Search among crystals of space group P6_3mc for a given maximum zone-centre phonon frequency without LO shift

Among 11 crystals of space group P6_3mc, one is sought whose maximum zone-centre phonon frequency without LO shift lies within 20.0 cm⁻¹ of 789.7 cm⁻¹. The maximum zone-centre phonon frequency without LO shift is obtained candidate by candidate from PBE calculations in VASP 6.6.1.

The table below lists the volume per atom for each candidate, taken from earlier calculations.

\begin{tabular}{lr}
\hline
candidate & volume per atom (Å³) \\
\hline
MgCdSe2 & 28.4 \\
ZnSe & 23.6 \\
NbGaC2 & 13.7 \\
SrSnS3 & 26.6 \\
SiGe3 & 22.8 \\
Zn3Te2Se & 27.6 \\
NbTlC2 & 16.7 \\
MgZnSe2 & 25.3 \\
LiRuN & 12.7 \\
ZnTe & 29.5 \\
CdHBrO & 17.5 \\
\hline
\end{tabular}

Among crystals of space group P6_3mc, a larger volume per atom has mostly gone with a lower maximum zone-centre phonon frequency without LO shift in earlier results, and the choice is guided by this.

NbTlC2 is taken first. Its maximum zone-centre phonon frequency without LO shift is 753.0 cm⁻¹. With the result below the target, NbGaC2 follows, having a volume per atom of 13.7 Å³, which is smaller. Its result is 798.0 cm⁻¹. That result is within the tolerance, and this crystal is therefore the one sought.